Crystals of space group R3m: selection of a candidate by minimum direct gap

Among 10 crystals of space group R3m, one with a minimum direct gap within 0.1 eV of 1.0 eV is sought. Calculations are performed with revTPSS in VASP for a single candidate at a time.

Values of the mean nearest-neighbour distance from earlier calculations are listed below for all candidates.

| candidate | mean nearest-neighbour distance (Å) |
|---|---|
| GeSnTeS | 2.802 |
| HgPb4Te4Se | 3.124 |
| AlInP2 | 2.413 |
| CdPbSeS | 2.838 |
| CdPbTeSe | 2.968 |
| Y3AlInN5 | 2.332 |
| GaAlAs2 | 2.457 |
| BaSrZr2O6 | 2.260 |
| Mg4TeSe3 | 2.606 |
| MgGaInO4 | 1.995 |

Since earlier results for crystals of space group R3m show a smaller minimum direct gap mostly where the mean nearest-neighbour distance is larger, the candidates are chosen with this in view. MgGaInO4 is calculated first. Its minimum direct gap is 2.2 eV. Since the result is too high, the search moves to a larger mean nearest-neighbour distance. The candidate GaAlAs2, whose mean nearest-neighbour distance is 2.457 Å, gives 1.2 eV. The last two results, joined by a straight line, point to a mean nearest-neighbour distance of about 2.549 Å. Calculation for the nearest remaining candidate, Mg4TeSe3 with 2.606 Å, returns 1.8 eV. For Mg4TeSe3 the result departs from the target rather than approaching it. The mean nearest-neighbour distance therefore cannot be the sole guide, and further candidates are examined. As the result exceeds the target, the next candidate should have a larger mean nearest-neighbour distance. CdPbTeSe, at 2.968 Å, is chosen and yields 0.9 eV. This crystal therefore meets the target of 1.0 eV, and the search concludes after four runs.